Finding the number of layers that gives Ge2SeS (Pmc2_1) the wanted band gap

For Ge2SeS (Pmc2_1), I look for the number of layers that brings the band gap to 2.2 eV, with a tolerance of 0.1 eV. Each run is a GLLB-SC calculation in GPAW 26.7.0. All structures come from an earlier relaxation with rev-vdW-DF2. For this question, I am limited to 1, 2, 3 and 4 layers.

The first run, at 3 layers, gives 1.7 eV.
This falls short of the target. To learn which way the value moves, I need a second run, and at 4 layers I get 1.5 eV.
That moved the value away from the target, so I turn around and go to 2 layers, which gives 1.9 eV.
The change was in the right direction, though not large enough. A run further on, at 1 layer, yields 2.1 eV.
That is close enough to the target of 2.2 eV, and I stop after four runs.